This memo reports a search for the biaxial strain in the (110) plane at which Mg3CdO4 (Pm-3m) has a maximum zone-centre phonon frequency without LO shift of 585.36 cm⁻¹, to within 2.00 cm⁻¹. All runs use PBEsol in Quantum ESPRESSO 7.5. Only the following settings can be checked: -1, 0, +1 and +2 %.

First, at 0 %: 557.78 cm⁻¹.
Too low. With only one point the direction is unclear, so +2 % was tried next, giving 547.24 cm⁻¹.
Going the other way, a run at −1 % gives 584.52 cm⁻¹.
Since this is within tolerance, the search ends after three runs.